My aim is a crystal among 13 films with (11-20) faces with an electron affinity of 4.2 eV, give or take 0.1 eV. I run LDA calculations in VASP for one candidate after another. Before these calculations, the structures had been relaxed with PBEsol.

The table below gives the band gap of each candidate, as known from earlier calculations.

| candidate | crystal structure | film | band gap (eV) |
|---|---|---|---|
| Al2AsP(11-20) | R3m | 3.9 Å | 2.0 |
| HfSiC2(11-20) | R3m | 9.8 Å | 0.8 |
| AlCuO2(11-20) | P6_3/mmc | 7.1 Å | 1.6 |
| CuScO2(11-20) | – | 10 Å, Sc at the surface | 2.3 |
| ScAl2InN4(11-20) | P3m1 | 5.0 Å | 1.2 |
| VAlC2(11-20) | R3m | 8.1 Å | 0.6 |
| SrCdSnH2(11-20) | P3m1 | 7.1 Å | 0.7 |
| ScAlN2(11-20) | P3m1 | 8.3 Å | 2.1 |
| GeSn(11-20) | P3m1 | 6.5 Å, H-capped | 0.8 |
| AlP(11-20) | wurtzite | 5.8 Å | 1.2 |
| Al2CS(11-20) | R3m | 6.9 Å | 1.1 |
| In2TeC(11-20) | R3m | 5.9 Å | 0.3 |
| GaInN2(11-20) | P3m1 | 10.1 Å | 0.7 |

Earlier results for films with (11-20) faces indicate that the electron affinity tends to be smaller when the band gap is larger, so I chose candidates with this in mind.

Starting with In2TeC(11-20), I get 4.6 eV for the electron affinity.

Above target, so the next candidate is VAlC2(11-20), with a larger band gap of 0.6 eV. It gives 4.2 eV.

With this result, I have found the crystal I was looking for, after two runs.